Finding the right pressure for a chosen band gap in Mg3ZnO4 (P4/mmm)

We want the pressure at which Mg3ZnO4 (P4/mmm) has a band gap of 4.824 eV, to within 0.020 eV, and we find it with HSE06 calculations in VASP. These calculations start from structures that had already been relaxed with another method, PBEsol. Results can be obtained for 0, 2.5, 5 and 10 GPa and nothing in between.

At 0 GPa, the first calculation comes out at 4.468 eV. The opening run sat at one end of the range of settings, and its value was too low. With only one direction left to explore, we move to 2.5 GPa, which produces 4.565 eV. A linear estimate from the last two runs points to about 9.2 GPa. The nearest setting we can use is 10 GPa, and it gives 4.832 eV. That is within the tolerance, so the search ends here after three runs.